I sought, among 15 films with (11-20) faces, a crystal with an ionisation energy of 4.664 eV within 0.090 eV. The ionisation energy was computed with PBEsol in VASP, one candidate at a time.

For each candidate I already have the band gap from previous calculations, which the following table lists.

\begin{tabular}{lrrr}
\hline
candidate & crystal structure & film & band gap (eV) \\
\hline
AlBAsN(11-20) & R3m & 6.5 Å & 1.104 \\
ZnCdTeSe(11-20) & P3m1 & 4.3 Å & 2.437 \\
Ge3Sn(11-20) & R3m & 8.3 Å, H-capped & 0.709 \\
MgHgTeSe(11-20) & R3m & 11.1 Å & 0.998 \\
Na6BiSb(11-20) & P-6m2 & 10.7 Å & 0.284 \\
ZnBe3Se2S2(11-20) & R3m & 9.0 Å & 1.918 \\
Hg2TeSe(11-20) & R3m & 6.7 Å & 0.664 \\
LiInS2(11-20) & – & 8 Å, S at the surface & 2.482 \\
LiAgCl2(11-20) & R-3m & 5.6 Å & 2.220 \\
RbGdSe2(11-20) & R-3m & 6.3 Å & 0.853 \\
NaInSe2(11-20) & R-3m & 5.9 Å & 0.955 \\
LiSbTe2(11-20) & P-3m1 & 4.3 Å & 0.952 \\
ZnCdAsI(11-20) & R3m & 6.6 Å & 1.591 \\
CsKBr2(11-20) & P-3m1 & 9.4 Å & 4.056 \\
MgZn2S3(11-20) & R3m & 7.7 Å & 2.835 \\
\hline
\end{tabular}

For films with (11-20) faces, previous results indicate that the ionisation energy is mostly higher when the band gap is larger. This tells me which candidate to take next.

1. The first candidate is LiInS2(11-20), with an ionisation energy of 6.398 eV.
2. As the value is too high, I went on to Na6BiSb(11-20), whose band gap of 0.284 eV is smaller. The calculation gives 3.452 eV.
3. A straight line through the last two results puts the target at a band gap of about 1.188 eV. Of the remaining candidates, AlBAsN(11-20) comes nearest, at 1.104 eV, and it gives 4.971 eV.
4. From the last two results, a linear estimate gives a band gap of about 0.938 eV for the target. The candidate left with the closest band gap is LiSbTe2(11-20) (0.952 eV), and it gives 4.620 eV.

The search is over: this is the crystal that meets the target of 4.664 eV.